Task: among 12 crystals that contain indium, find one with an effective hole mass of 0.75 mₑ, within 0.02 mₑ. I compute one candidate at a time, using rev-vdW-DF2 in VASP.

Earlier calculations give the band gap of each candidate:

| candidate | structure | band gap (eV) |
|---|---|---|
| InBN2 | Pmmn | 0.560 |
| In4SeS3 | P1 | 0.783 |
| AlIn7Se8 | Cm | 0.382 |
| InBAsN | Amm2 | 0.755 |
| InAlN2 | P3m1 | 0.605 |
| Ga7InSe8 | Cm | 0.527 |
| In2ICl | Amm2 | 1.023 |
| Ga5In3Se6S2 | P3m1 | 0.562 |
| GaIn3Se2S2 | R3m | 0.318 |
| AlGa4InN6 | P3m1 | 0.863 |
| Ga3In3Se4S2 | Cm | 0.513 |
| AlInAsCl | R3m | 1.160 |

For crystals that contain indium, I know from earlier results that the effective hole mass is mostly larger when the band gap is larger. I pick candidates accordingly.

I start with In4SeS3. Its effective hole mass comes out at 0.31 mₑ. That is below the target. Next is AlInAsCl, with a larger band gap of 1.160 eV. Result: 0.75 mₑ. That is the crystal sought. I needed two runs to find it.